Goal for LaYAl2O6 (P4/mmm): find the biaxial strain in the (001) plane that gives a volume per atom of 10.49 Å³, to within 0.03 Å³. Runs are done in Quantum ESPRESSO at the PBE level. Calculations are limited to -1.5, 0, +1.5 and +3 %.

The first setting tried is +1.5 %, which gives 10.91 Å³. So far the value is too high. Known from physics: stretching a crystal usually gives it more volume. Next run uses -1.5 % and gives 10.49 Å³. This meets the target of 10.49 Å³. Search ends.